We have 14 crystals that contain germanium and want one with a band gap of 0.65 eV, allowing 0.10 eV. Calculations with PBE in Quantum ESPRESSO are made for one candidate at a time. Below is the mean nearest-neighbour distance of each candidate, taken from earlier calculations.

| candidate | structure | mean nearest-neighbour distance (Å) |
|---|---|---|
| Si3GeO8 | Cmmm | 1.7903 |
| Ge2SnPb3 | P3m1 | 2.8112 |
| RuGe | CsCl type | 2.6274 |
| ZnGeO2 | R-3m | 2.2405 |
| La2CdGe | Amm2 | 3.0296 |
| ScAuGe | P4_2/mmc | 2.7854 |
| Ca2CdGeO5 | Pmm2 | 1.9904 |
| Zr3Ge3N8 | R3 | 1.9133 |
| Hf3GeO8 | C2 | 1.8606 |
| PdSiGe | P4/nmm | 2.5657 |
| Si5GeN8 | R-3m | 1.8283 |
| Zr4Co7Ge6 | Im-3m | 2.5204 |
| CoNiGe2 | Pmn2_1 | 2.3403 |
| Ge3SnO8 | Pmmm | 1.9273 |

A useful guide comes from earlier results for crystals that contain germanium. Those with a larger mean nearest-neighbour distance mostly have a smaller band gap, so we pick candidates with this in mind. Our first candidate, Si3GeO8, has a band gap of 3.60 eV. This is too high, so we turn to a crystal with a larger mean nearest-neighbour distance: RuGe, whose mean nearest-neighbour distance is 2.6274 Å. It gives 0.00 eV. By a straight-line estimate, we want a mean nearest-neighbour distance of about 2.4763 Å. The remaining candidate closest to this is Zr4Co7Ge6, at 2.5204 Å, and it gives 0.00 eV. The result is below the target. We therefore try CoNiGe2, with a smaller mean nearest-neighbour distance of 2.3403 Å, and obtain 0.00 eV. The value lies below the target. Moving to a smaller mean nearest-neighbour distance, we calculate ZnGeO2, whose mean nearest-neighbour distance is 2.2405 Å, and get 0.49 eV. Too low, then, and so the next candidate should have a smaller mean nearest-neighbour distance. We take Ca2CdGeO5 (1.9904 Å) and find 1.82 eV. The search stops here without finding the crystal. The rule we followed, together with what we have computed, points to a mean nearest-neighbour distance between 1.9904 Å and 2.2405 Å, but no candidate left to try has a value there. Of the crystals examined, ZnGeO2 came nearest, with 0.49 eV.